We seek the biaxial strain in the (0001) plane at which GaN (wurtzite) has a maximum zone-centre phonon frequency without LO shift of 698.1 cm⁻¹, within 1.0 cm⁻¹. The calculations use PBEsol in VASP. We can run the calculation at -2.25, -1.5, -0.75 and 0 %, and at no other setting.

We start at −0.75 %. The result is 683.9 cm⁻¹. The result falls short of the target. We need a second point to see the trend. At 0 %, the value is 677.1 cm⁻¹. Draw a straight line through the last two points. It meets the target near −2.32 %. At −2.25 %, the closest setting, we get 698.7 cm⁻¹. The target of 698.1 cm⁻¹ is met within the tolerance. The search stops here.